**Screening crystals that contain nitrogen for a target band gap**

We have 15 crystals that contain nitrogen and want the one whose band gap is 1.1 eV, give or take 0.1 eV. Each candidate is calculated separately with PBE+D2 in ABINIT. The crystal structures were relaxed beforehand with PBEsol, not with the method used for these values.

The mean atomic mass is already known for every candidate, as listed below.

| candidate | mean atomic mass (u) |
|---|---|
| ScAl2N3 (P3m1) | 23.49 |
| MgZn3Si4N8 (P1) | 27.80 |
| MgSiN2 (Pna2_1) | 20.10 |
| Si2GeN4 (Imma) | 26.40 |
| Si3Ge3N8 (C2) | 29.59 |
| CaMg2CdI2N2 (Cmm2) | 60.36 |
| Si3N4 (I-43d) | 20.04 |
| Ge3N4 (Fd-3m) | 39.13 |
| BN (wurtzite) | 12.41 |
| Mg3CdI2N2 (Cmm2) | 58.39 |
| Ge2SiN4 (spinel) | 32.77 |
| AlBN2 (R3m) | 16.45 |
| Si3N4 (Fd-3m) | 20.04 |
| Mg3ZnSi4N8 (P1) | 22.67 |
| Si5GeN8 (R-3m) | 23.22 |

Among crystals that contain nitrogen, a higher mean atomic mass has mostly gone together with a smaller band gap in earlier results, and we can use that to pick candidates.

1. For Si2GeN4, the first one tried, the band gap is 2.0 eV.
2. We are above the target, so I chose Ge3N4, which has a higher mean atomic mass (39.13 u). The calculation gives 2.3 eV.
3. The result for Ge3N4 moved away from the target. The mean atomic mass is a guide here, not the whole story. To bring the value down, the next candidate needs a higher mean atomic mass. That is Mg3CdI2N2, with 58.39 u, which gives 1.0 eV.

So this crystal is the one, found after three runs.